# Search among crystals that contain zinc for a set formation energy

Search among 8 crystals that contain zinc for a formation energy of −1.77 eV/atom, tolerance 0.07 eV/atom. Method: SevenNet-0 in SevenNet 0.13.0, one candidate per run. The table lists the known mean atomic mass of each candidate.

```json
[
  {"candidate": "NaZnHCl2 (Pmmm)", "mean atomic mass (u)": 32},
  {"candidate": "Zn2Al5 (C2/m)", "mean atomic mass (u)": 38},
  {"candidate": "Mg2Zn3O5 (Imm2)", "mean atomic mass (u)": 32},
  {"candidate": "CaZn2Si2 (Imm2)", "mean atomic mass (u)": 45},
  {"candidate": "Zn2TeSe (P4/mmm)", "mean atomic mass (u)": 84},
  {"candidate": "Na2Zn3Te4 (P-43m)", "mean atomic mass (u)": 84},
  {"candidate": "Mg3ZnS2O2 (Cmmm)", "mean atomic mass (u)": 29},
  {"candidate": "ZnSiO3 (C2/m)", "mean atomic mass (u)": 28}
]
```

Earlier results on crystals that contain zinc are used here. In that group, the formation energy is mostly higher where the mean atomic mass is higher.

1. The first run is on NaZnHCl2. It gives −0.96 eV/atom.
2. The result is above target. We move to a lower mean atomic mass and pick ZnSiO3 (28 u). Result: −2.09 eV/atom.
3. By a straight line through the last two results, the target lies near 29 u in mean atomic mass. Mg3ZnS2O2 is closest at 29 u. It gives −1.46 eV/atom.

Search closed. Based on the results so far and the search rule, the target crystal should have a mean atomic mass between 28 u and 29 u. No untried candidate falls in that range. The closest result was that of Mg3ZnS2O2, at −1.46 eV/atom.